## Searching crystals that contain indium for a given estimated Vickers hardness

Which of 11 crystals that contain indium has an estimated Vickers hardness of 3.71 GPa, within 0.40 GPa? The estimated Vickers hardness is calculated for one candidate at a time with SevenNet-l3i5 in SevenNet.

Previous calculations supply the formation energy for all candidates. They are listed below.

| candidate | structure | formation energy (eV/atom) |
|---|---|---|
| AlGaInN3 | P2_1 | −0.6182 |
| Ga4In2Sb5P | Pm | −0.1557 |
| Ga4In4SbAs6P | Pm | −0.2438 |
| AlGaIn2Sb4 | R3m | −0.1178 |
| Al4GaInN6 | Cm | −0.9943 |
| AlGa4InSb6 | P3m1 | −0.1239 |
| AlIn2P2N | Imm2 | −0.2431 |
| GaIn3Sb2P2 | R3m | −0.1076 |
| AlIn5As4N2 | Pmm2 | −0.0920 |
| Al2InAsP2 | P3m1 | −0.4394 |
| Ga4InSb5 | Cm | −0.1253 |

Among crystals that contain indium, a higher formation energy has in earlier results mostly gone together with a lower estimated Vickers hardness. The search draws on this tendency. For Al4GaInN6, the first candidate, the calculation yields 14.19 GPa. This is too high, so a crystal with a higher formation energy comes next. It is Ga4In4SbAs6P, with a formation energy of −0.2438 eV/atom, and it gives 3.71 GPa. With this result the target is met within the tolerance. This crystal is the answer, and the search took two runs.